## Search over biaxial strain in the (110) plane for the target density of NbAs (I4_1md)

The goal is the biaxial strain in the (110) plane that brings the density of NbAs (I4_1md) to 8.15 g/cm³, with a tolerance of 0.03 g/cm³. The runs use r2SCAN+rVV10 in VASP. For this question, the workflow performs runs at -2, -1, 0, +1 and +2 % and at no intermediate setting.

The first run, at 0 %, gives 7.90 g/cm³. The value so far is too low. Since stretching a crystal usually lowers its density, the search moves to -2 %, which gives 8.15 g/cm³. This value falls within the tolerance, and the search concludes.